At which biaxial strain in the (001) plane does the mean nearest-neighbour distance of AlP (zinc blende) reach 2.3994 Å, within 0.0020 Å? This is answered here by calculations with GFN1-xTB in tblite 0.8.0. For this question, results exist at -2, -1, 0, +1 and +2 % only.

Run one is made at 0 %. It gives 2.4079 Å.

Because stretching a crystal usually moves its atoms apart, a result that is too high tells us which side to search on. The next run uses -1 % and gives 2.4002 Å. This meets the target within the tolerance, and the search stops after two runs.